## Finding the shear strain between [1-100] and [11-20] that sets the mean nearest-neighbour distance of LuF3 (P-3m1)

The task is to find the shear strain between [1-100] and [11-20] at which LuF3 (P-3m1) has a mean nearest-neighbour distance of 2.185 Å, within 0.001 Å. Each trial is a PBEsol calculation in GPAW 26.7.0. Only the settings 0, +1.5, +3 and +4.5 % can be computed. Intermediate values are not available.

The opening run is made at 0 %, and it returns 2.206 Å. The opening run, at an extreme setting, gave too high a value. That leaves settings on a single side. Next is +3 %, with a result of 2.192 Å. The straight line through the last pair of points crosses the target at about +4.5 %, so the next run is at +4.5 %, the nearest setting. It yields 2.185 Å. We are within the tolerance, so the search is complete.